**Setting the volume per atom of BiBrO (P4/nmm) through the choice of share of Bi replaced by Sb**

Task: find the share of Bi replaced by Sb at which BiBrO (P4/nmm) has a volume per atom of 20.08 Å³ ± 0.06 Å³, using PBE+D3(BJ) in VASP 6.6.1. The available settings are 0, 25, 50, 75 and 100 %, and no others.

We start at 25 % and obtain 20.67 Å³.

Too high. With a single point the direction is unknown, so we try 75 %, which gives 20.11 Å³. That meets the target 20.08 Å³ within the tolerance. Search complete after two runs.